The biaxial strain in its plane at which the band gap of WSeS (single layer) comes to 2.204 eV, within 0.010 eV, is sought. Calculations were performed with GLLB-SC in GPAW 26.7.0. The geometries were taken from an earlier relaxation with PBEsol. No settings other than -1, -0.5, 0, +0.5 and +1 % were considered in the calculations.

First, a run at 0 % is performed, giving 2.354 eV. This is too high, and the direction cannot be told from one run, so a second run is made at +0.5 %, giving 2.280 eV. By a linear estimate from the last two runs, the target lies at about +1.01 %. The run is made at the nearest available setting, +1 %, and gives 2.202 eV. This value lies within the tolerance, so the search was concluded after three runs.